The aim was to find which of 11 crystals that contain yttrium had a minimum direct gap of 4.1 eV, within 0.2 eV. The minimum direct gap was calculated with HSE06@PBE in GPAW, one candidate at a time. Structural relaxation had been carried out earlier with a different method, LDA. Each candidate was listed with its mean atomic mass, which was known beforehand.

| candidate | structure | mean atomic mass (u) |
|---|---|---|
| YInAg2Te4 | I-4 | 116 |
| NaYF4 | R-3m | 31 |
| YNbO4 | P-4m2 | 41 |
| YNbSiGeS8 | I-4m2 | 45 |
| YAlGa2N4 | Pm | 39 |
| Y3C2Br | P-3m1 | 62 |
| Y2InN3 | P-3m1 | 56 |
| LaYO3 | P-3m1 | 55 |
| YAlGa2P4 | Pm | 47 |
| YTaO4 | P-4m2 | 56 |
| YClO | P4/nmm | 47 |

For crystals that contain yttrium, earlier results showed that the minimum direct gap was mostly smaller where the mean atomic mass was higher. The search made use of this.

YNbSiGeS8 was calculated first and gave 1.9 eV. This was too low, so a crystal with a lower mean atomic mass came next: NaYF4, with 31 u. It gave 9.3 eV. A straight line through the last two results put the target at a mean atomic mass of about 41 u. Of the remaining candidates, YNbO4 (41 u) came nearest and gave 4.2 eV. With this result, the crystal that had been sought was found after three runs.